Which biaxial strain in the (001) plane gives Na2S (antifluorite) a band gap of 4.15 eV, within 0.01 eV? This is found by calculation, with G0W0@PBEsol in VASP 6.6.1. Crystal structures were relaxed with PBEsol before these calculations. The choice is restricted to -2, -1, 0, +1 and +2 %.

First run at 0 %: the result is 4.23 eV. The value is above the target. With only one run the direction is unclear, so +1 % is tried next, giving 4.15 eV. The result is within the tolerance. The search is complete after two runs.